Selecting from crystals that contain magnesium by maximum zone-centre phonon frequency without LO shift

The task is to find, among 10 crystals that contain magnesium, one whose maximum zone-centre phonon frequency without LO shift equals 959.12 cm⁻¹ within 10.00 cm⁻¹. Calculations with PET-OMat-S+D3(BJ) in UPET 0.3.1 are done one candidate at a time. The mean nearest-neighbour distance of each candidate is known from earlier calculations. The values are listed below.

| candidate | structure | mean nearest-neighbour distance (Å) |
|---|---|---|
| MgGeAs2 | I-42d | 2.4841 |
| MgZn2Cd3S6 | P3m1 | 2.4096 |
| MgMnTe2 | Pmn2_1 | 2.7183 |
| Mg2In2Te2Se3 | P-3m1 | 2.6536 |
| MgB2I8 | P-3m1 | 2.3064 |
| Mg2PBr | R3m | 2.4823 |
| Mg4TeSe2S | Pm | 2.5264 |
| CaMgAsI | Pmm2 | 2.7118 |
| MgVO3 | Cmcm | 1.8488 |
| CsMgAgSe2 | P-4m2 | 2.8898 |

Among crystals that contain magnesium, a larger mean nearest-neighbour distance mostly goes with a lower maximum zone-centre phonon frequency without LO shift. We use this to guide the search.

The search starts with CaMgAsI, which gives 340.69 cm⁻¹. The result lies below the target. We therefore turn to a crystal with a smaller mean nearest-neighbour distance: MgVO3, at 1.8488 Å. Its value is 966.12 cm⁻¹. With this result the target is met. The search ends here.